Among 16 crystals of three elements, a crystal with a band gap of 1.03 eV (tolerance 0.20 eV) is sought. Candidates are calculated one after the other with r2SCAN using VASP. The calculations were performed on structures previously relaxed at the PBEsol level.

The candidates are listed below together with their known mean atomic mass.

```
candidate             mean atomic mass (u)
Sc3AlN4 (Pmmm)                       27.23
CoNiSi4 (P4/mmm)                     38.33
TaGe2B (R3m)                         84.25
ZrW2Si2 (I4/mmm)                    103.01
Ge3PbO8 (Immm)                       46.09
Ti2FeS4 (spinel)                     39.97
CuCrO2 (C2/m)                        36.88
Na4H3F (Pm-3m)                       14.25
LiGaO2 (I4_1/amd)                    27.17
Rb4PCl (P-6m2)                       68.05
VNiSi (half-Heusler)                 45.91
CuPtO2 (Pmna)                        72.66
NbAlO4 (C2/m)                        30.65
MgHfO3 (R32)                         50.16
TaIn2Ni (I4/mmm)                    117.32
Al5GaSb6 (P31m)                      77.93
```

Among crystals of three elements, those with a higher mean atomic mass have mostly been found to have a smaller band gap. The choice is guided accordingly. Starting with NbAlO4, the result is 4.02 eV. The value exceeds the target. Next, Al5GaSb6 is chosen for its higher mean atomic mass (77.93 u), and 0.99 eV is obtained. Accordingly, Al5GaSb6 is the crystal sought, its value of 0.99 eV meeting the target of 1.03 eV.